The question now is at which strain along [010] under uniaxial stress the density of Hf4CN3 (Cmmm) reaches 13.29 g/cm³, to within 0.01 g/cm³. I answer it with PET-OMat-S calculations in UPET. I can only run the calculation at -1.5, -0.75, 0, +0.75 and +1.5 %, so I will restrict the search to these settings.

To start, I take 0 % and get 13.41 g/cm³.

I have a value that is too high. Because stretching a crystal usually lowers its density, the next setting to try is +0.75 %, and it yields 13.35 g/cm³.

If the value changed linearly, the target would be reached at about +1.50 %. The closest available setting is +1.5 %. It gives 13.28 g/cm³.

That is within the tolerance, so I stop here.